Calculations with HSE06 in VASP are carried out at several values of the pressure until the volume per atom of LaLuAl2O6 (P-3m1) lies within 0.06 Å³ of 12.03 Å³. Runs can be performed only at 0, 5, 10, 15 and 20 GPa.

The search begins at 10 GPa, which gives 11.77 Å³. It is known that pressure lowers the volume per atom. With the current value too low, the appropriate next setting is therefore 0 GPa, giving 12.39 Å³. A linear estimate from the last two results places the target near 5.8 GPa. The closest setting that can be used is 5 GPa, which yields 12.06 Å³. This falls within the tolerance of the target, so the search ends.